# A search of crystals of space group I-4m2 for a specified bulk modulus

Using PET-OMat-S+D3(BJ) in UPET, the bulk modulus is calculated for one candidate after another, in order to find which of 12 crystals of space group I-4m2 reaches 56.6 GPa within 1.0 GPa.

The table below lists the mean nearest-neighbour distance of each candidate, as obtained in earlier calculations.

| candidate | mean nearest-neighbour distance (Å) |
|---|---|
| Cd5TeSe4 | 2.67 |
| ZnHg2Te3 | 2.74 |
| GaIn2P3 | 2.46 |
| Mg5TeSe4 | 2.59 |
| ZnCd6S7 | 2.50 |
| Hg5TeSe4 | 2.70 |
| ZnHg2Se3 | 2.57 |
| Al2BAsP2 | 2.22 |
| Mg3TeSe2 | 2.61 |
| ZnHg2S3 | 2.45 |
| In2BAs2P | 2.36 |
| GaIn2As3 | 2.57 |

Among crystals of space group I-4m2, the bulk modulus has in earlier results mostly fallen as the mean nearest-neighbour distance rises, and the search is guided accordingly.

For Al2BAsP2, the first candidate, the calculation gives 99.6 GPa. The value is too high. Taking Mg3TeSe2 next, whose mean nearest-neighbour distance is 2.61 Å and thus larger, gives 44.7 GPa. The last two results suggest, by a linear estimate, a mean nearest-neighbour distance of about 2.53 Å. ZnCd6S7 is closest among those left, at 2.50 Å. It yields 60.8 GPa. Since the value is too high, a candidate with a larger mean nearest-neighbour distance is chosen, namely GaIn2As3 (2.57 Å). The calculation gives 56.8 GPa. As this agrees with the target value of 56.6 GPa within the tolerance, this crystal is the one sought.